**Which of the crystals that contain rhodium has the wanted density: work so far**

The question is which of 15 crystals that contain rhodium has a density of 3.68 g/cm³, within 0.20 g/cm³. We calculate the density with PBE in VASP, one candidate at a time. Below is the mean atomic mass of each candidate, which is available before any of the new calculations.

```
candidate            mean atomic mass (u)
Ni2Cu3Rh3 (R-3m)                     77.1
Pt2RhIrO8 (Immm)                     67.8
Rh6SiGe (P4/mmm)                     89.8
Al5RhWMo (P4/mmm)                    64.7
RhTe2 (Pa-3)                        119.4
Rh2P (antifluorite)                  78.9
Mn2Ni3Rh3 (P-4m2)                    74.3
Fe2PdRh (P4/mmm)                     80.3
Al3Rh2Ru (P-3m1)                     64.6
LaRhSi3 (I4mm)                       65.2
NbAlRhRu (P4mm)                      81.0
MgRhP2 (R3m)                         47.3
Cu3RhN (Pm-3m)                       61.5
AlNiRh (P3m1)                        62.9
Fe5Rh4Ir (P4/m)                      88.3
```

We let earlier results guide the search. For crystals that contain rhodium, those with a higher mean atomic mass have mostly shown a higher density.

For the first candidate, RhTe2, the result is 8.55 g/cm³. Since the value is too high, we picked Ni2Cu3Rh3, which has a lower mean atomic mass of 77.1 u. The result is 9.94 g/cm³. Against the rule of thumb, Ni2Cu3Rh3 takes us further from the target. Clearly the mean atomic mass is not the only factor. Since the value is too high, we picked MgRhP2, which has a lower mean atomic mass of 47.3 u. The result is 3.76 g/cm³. This crystal meets the target within the tolerance, so no further candidates were needed after three runs.